Among 13 crystals that contain germanium, I looked for one with a Debye temperature of 487 K (within 10 K), calculating the candidates one after another with SevenNet-0 in SevenNet 0.13.0.

For each candidate, the mean nearest-neighbour distance is known from previous calculations and is shown below.

| candidate | mean nearest-neighbour distance (Å) |
|---|---|
| Ti2TaPd3SiGe2 (Pm) | 2.536 |
| MgGeO3 (Cm) | 1.847 |
| Mg2HfGeO6 (R3) | 1.982 |
| Ti2Pt2SiGe (Pmn2_1) | 2.531 |
| SrGe2O5 (P-1) | 1.885 |
| Zn3In2GeO8 (Cm) | 1.976 |
| NbW4MoSi8Ge4 (Amm2) | 2.631 |
| Si4GeSn3 (R3) | 2.515 |
| NiPd2PtGe4 (Pm) | 2.475 |
| TiPtGe (half-Heusler) | 2.594 |
| InFe2Co4Ge (R-3m) | 2.433 |
| MgGeO3 (C2/m) | 1.818 |
| AlInGeSnO6 (R3) | 1.987 |

For crystals that contain germanium, earlier results show that the Debye temperature is mostly lower where the mean nearest-neighbour distance is larger, so the search follows that trend.

NbW4MoSi8Ge4 was calculated first and gives a Debye temperature of 344 K.

The value falls short, so the next choice is InFe2Co4Ge, whose mean nearest-neighbour distance of 2.433 Å is smaller. Its result is 321 K.

This is a step away from the target for InFe2Co4Ge, which the rule of thumb did not predict, so the mean nearest-neighbour distance is not the whole story. The search continues with the remaining candidates. As the result lies below the target, the search continues with AlInGeSnO6, where the mean nearest-neighbour distance is smaller at 1.987 Å, and obtains 389 K.

As the result lies below the target, the search continues with MgGeO3 (C2/m), where the mean nearest-neighbour distance is smaller at 1.818 Å, and obtains 570 K.

A straight line through the last two results puts the target at a mean nearest-neighbour distance of about 1.895 Å. Of the remaining candidates, SrGe2O5 comes closest at 1.885 Å, and it gives 417 K.

From a straight line through the last two points, the target should lie at a mean nearest-neighbour distance of around 1.854 Å. MgGeO3 (Cm), at 1.847 Å, is the closest of those left and gives 482 K.

This is the crystal we were looking for, so the search stops here.